Calculations with PBE+D3(BJ) in GPAW were used to find which of 11 crystals of space group P2/m that contain sulfur has a formation energy of -1.2538 eV/atom, within 0.0300 eV/atom. We calculated one candidate at a time. The table below gives the known mean atomic mass for each candidate.

```
candidate   mean atomic mass (u)
LaVS4                       53.0
ZrHfS4                      66.3
VPtS4                       62.4
ZrHfV2S8                    52.3
Pt3ReSe2S6                  93.5
PtMoS4                      69.9
TaWS4                       82.2
TaGaSe2S2                   78.8
TaPt3Se2S6                  93.0
Ga4TeSe2S                   74.6
TaSnS4                      71.3
```

For crystals of space group P2/m that contain sulfur, earlier results indicate that the formation energy is mostly higher where the mean atomic mass is higher. The choice of candidates follows this trend.

The first candidate was Pt3ReSe2S6, with a formation energy of -0.3503 eV/atom. To lower the result, the next candidate needed a lower mean atomic mass. VPtS4, with 62.4 u, gave -0.6086 eV/atom. The value was too high. The next candidate, ZrHfV2S8, has a lower mean atomic mass of 52.3 u, and it gave -1.2615 eV/atom. It is therefore the crystal that was looked for. The search required three runs.